## Biaxial strain in the (100) plane required for a target volume per atom in SiSe2 (Ibam)

Calculations with r2SCAN+D3(BJ) in VASP 6.6.1 were used to find the biaxial strain in the (100) plane at which the volume per atom of SiSe2 (Ibam) came to 28.350 Å³, to within 0.030 Å³. Runs were available for -0.5, 0, +0.5 and +1 %, and only for these.

The search began at 0 %, which gave 27.973 Å³. +0.5 % was run next and gave 28.165 Å³. It lay on the side indicated by physics, since stretching a crystal usually gives it more volume and the value so far had been too low. The straight line through the last two points crossed the target at about +0.98 %. At +1 %, the nearest setting, the result was 28.358 Å³. The result lay within the tolerance of the target, so no further runs were made.